At which strain along [001] under uniaxial stress does the volume per atom of Ga3InSb4 (Pm) come to 31.365 Å³, within 0.040 Å³? Calculations with PBE in VASP 6.6.1 answer this. Runs are available only at the following settings: -4.5, -3, -1.5 and 0 %.

At -4.5 %, the starting point, the result is 30.857 Å³. At this point the value is too low. We know that stretching a crystal usually gives it more volume. Following that, the next choice is -3 %, and the result is 31.097 Å³.

From a straight line through the two latest results, the target should be reached at roughly -1.3 %. At -1.5 %, the nearest setting available, the result is 31.353 Å³. The result lies within the tolerance, and the search is finished.